The aim is a crystal among 13 films with (11-20) faces whose ionisation energy is 5.961 eV, within 0.100 eV. The ionisation energy is obtained with HSE06 in VASP for one candidate after another. Before these calculations, all structures had been relaxed with PBE. For each candidate, the band gap is known from earlier calculations:

```
candidate        crystal structure    film  band gap (eV)
Al2SbAs(11-20)                 R3m  12.7 Å          1.355
Y2ScAlN4(11-20)                R3m   8.2 Å          1.562
AlBAs2(11-20)                  R3m   7.4 Å          1.392
CaGa2As2(11-20)               R-3m   8.1 Å          0.740
TiHgN2(11-20)                 P3m1   6.9 Å          2.396
PbSb2O6(11-20)               P-31m   8.1 Å          3.487
CdHgTeSe(11-20)                R3m   6.8 Å          1.771
Al2GaSb3(11-20)               P3m1   8.8 Å          1.354
Al2AsP(11-20)                 P3m1   5.9 Å          1.782
KCaCO3F(11-20)               P-6m2  12.9 Å          5.510
Cd3TeSeS(11-20)               P3m1   8.8 Å          2.156
Pb3TeSeS(11-20)               P3m1   8.9 Å          1.752
SrMg2N2(11-20)               P-3m1   7.3 Å          1.491
```

Among films with (11-20) faces, a larger band gap has mostly gone with a higher ionisation energy in earlier results. The search uses this to pick the next candidate. The first candidate is AlBAs2(11-20), with an ionisation energy of 5.543 eV. The target lies above this value, so CdHgTeSe(11-20), at a larger band gap of 1.771 eV, is calculated next: 5.764 eV. A straight line through the last two points suggests a band gap of about 2.109 eV, so Cd3TeSeS(11-20), with 2.156 eV, is next. It gives 6.134 eV. Linear estimation places the target at a band gap near 1.976 eV. Among the candidates left, Al2AsP(11-20) lies nearest, at 1.782 eV, and its result is 6.030 eV. The search ends with this crystal, which meets the target of 5.961 eV after four runs.